Goal of this workflow: a volume per atom of 12.693 Å³ (within 0.030 Å³) for WSi2 (P6_222), reached by adjusting the biaxial strain in the (0001) plane. Each run is a MACE-MPA-0+D3(BJ) calculation in MACE 0.3.16. The settings available for a run are -4.5, -3, -1.5 and 0 %, and nothing in between.

The first run, at -4.5 %, gives 12.470 Å³. Running -3 % next gives 12.672 Å³. This setting was chosen because the value was too low and stretching a crystal usually gives it more volume. The result falls within the tolerance, which completes the search.